At which biaxial strain in the (0001) plane does the minimum optical phonon frequency of MgSe (wurtzite) come to 55.8 cm⁻¹, within 0.4 cm⁻¹? We settle this by calculations with PBEsol in VASP 6.6.1. Calculations are available only at the following settings: -2, -1, 0, +1 and +2 %.

The search opens with a run at +2 %, which gives 58.1 cm⁻¹.

Starting at the limit of the range, the first run gave too high a value. The remaining settings all lie on one side of it. Of these, +1 % comes next. Its run gives 55.9 cm⁻¹. The result lies within the tolerance of the target value, so no further runs are needed.